A longitudinal speed of sound of 4.359 km/s, within 0.080 km/s, is sought among 11 crystals of space group Pm-3n. For this purpose, the candidates are calculated individually with UPET at the PET-OMat-S level. The following table gives the known mean atomic mass of each candidate.

```
candidate  mean atomic mass (u)
Cr3Si                      46.0
Nb3Bi                     121.9
Ti3Cu                      51.8
MoGe3                      78.5
Hf3Ge                     152.0
Mn3Ga                      58.6
TiMo3                      83.9
Mo3Ge                      90.1
AgMo3                      98.9
Nb3Si                      76.7
Ta3Ge                     153.9
```

Candidates were chosen with reference to earlier results for crystals of space group Pm-3n, which show that a higher mean atomic mass mostly goes with a lower longitudinal speed of sound. The first candidate is Mn3Ga, for which a longitudinal speed of sound of 6.131 km/s is obtained. Since the value is too high, the search moves to a higher mean atomic mass. For Nb3Bi, with 121.9 u, 4.343 km/s is obtained. This crystal is thus the one sought, and no further candidates were calculated. In total, two runs were made.